Lattice parameter c of Al5CuAg4 (P-6m2) as a function of pressure

At which pressure does the lattice parameter c of Al5CuAg4 (P-6m2) equal 21.615 Å, within 0.010 Å? PET-OMat-S calculations in UPET are used to answer this. Runs are available at 0, 1.5, 3 and 4.5 GPa and at no intermediate or further settings.

The first run, at 0 GPa, gives 21.799 Å.

The result so far is too high. Since pressure usually shortens the lattice parameters, the next run used 3 GPa, which gave 21.619 Å. This meets the target within the tolerance. The search stops here, with two runs made in total.